This search looks for the biaxial strain in the (0001) plane that gives ZnCdO2 (P3m1) a volume per atom of 14.04 Å³, allowing 0.02 Å³. All runs are done in GPAW 26.7.0 with PBE. For this search, runs are limited to -2.25, -1.5, -0.75 and 0 %.

The search starts at 0 %, which gives 14.44 Å³. -1.5 % is chosen next because the value so far is too high and stretching a crystal usually gives it more volume. It gives 14.18 Å³. The last two runs define a straight line that meets the target at about -2.31 %. At -2.25 %, the nearest setting available, the result is 14.05 Å³. This is within the tolerance of the target, and the search stops after three runs.